This page records a search for the share of Tl replaced by Ga at which the density of LaMgTl (P-62m) comes to 5.05 g/cm³, with a tolerance of 0.10 g/cm³. All runs use PET-OMat-S in UPET. Only the settings 0, 33.3, 66.7 and 100 % are available for runs.

A first calculation at 33.3 % yields 6.43 g/cm³. That is too high, and a single run does not show which way to go, so a second run is made at 66.7 %. It gives 5.73 g/cm³. From a straight line through the last two runs, the target should lie near 99 %. A run at 100 %, the nearest setting on offer, gives 5.02 g/cm³. That is close enough to the target of 5.05 g/cm³, and the search stops after three runs.

Summary of runs, earliest first:

| share replaced (%) | density (g/cm³) |
|---|---|
| 33.3 | 6.43 |
| 66.7 | 5.73 |
| 100 | 5.02 |